The density of GaP (wurtzite) should come to 4.247 g/cm³, give or take 0.005 g/cm³. We vary the pressure and compute the density with PBEsol in the unnamed plane-wave code. The available settings are 0, 0.5, 1, 1.5 and 2 GPa. No other settings can be run.

The first run, at 1.5 GPa, gives 4.232 g/cm³. So far the result is too low. We know that pressure raises the density. This points to 2 GPa, which gives 4.255 g/cm³. No setting meets the target. 1.5 GPa and 2 GPa are neighbours, and the target of 4.247 g/cm³ lies between their results. Neither is within the tolerance. The closest is 2 GPa, with 4.255 g/cm³. A straight line between the two reaches 4.247 g/cm³ at about 1.83 GPa.